What pressure brings the lattice parameter c of Ti3SnPb2O9 (P4/mmm) to 11.63 Å? We accept anything within 0.01 Å and find it with PBEsol calculations in VASP 6.6.1. The settings we can run are 0, 2, 4 and 6 GPa, and those are the only ones available to us.

The first run is at 0 GPa, and it gives 11.74 Å. The result is too high. It helps to recall that pressure usually shortens the lattice parameters. Following that, we try 4 GPa, which gives 11.67 Å.

Putting a straight line through the last two results puts the target at roughly 6.3 GPa. The closest setting is 6 GPa, and there we get 11.63 Å. Close enough, so no further runs are needed.

Laid out in order, the runs look like this.

```
pressure (GPa)  c (Å)
0               11.74
4               11.67
6               11.63
```